This page tracks a search for the thickness of a hydrogen-capped film with (10-10) faces that brings the ionisation energy of SiC (wurtzite) to 6.060 eV within 0.008 eV, with each run done in GPAW at the PBE0@PBE level. Structure relaxation was done separately with PBEsol before the calculations shown here. The calculations can only be carried out at 5.3, 8, 10.7 and 13.3 Å, so the answer has to come from among these settings.

At 8 Å, the first calculation yields 5.964 eV.

Since the value is too low and one point alone gives no direction, we try 5.3 Å next, which yields 6.059 eV.

With that, the result sits within the tolerance of the target, and the search closes after two runs.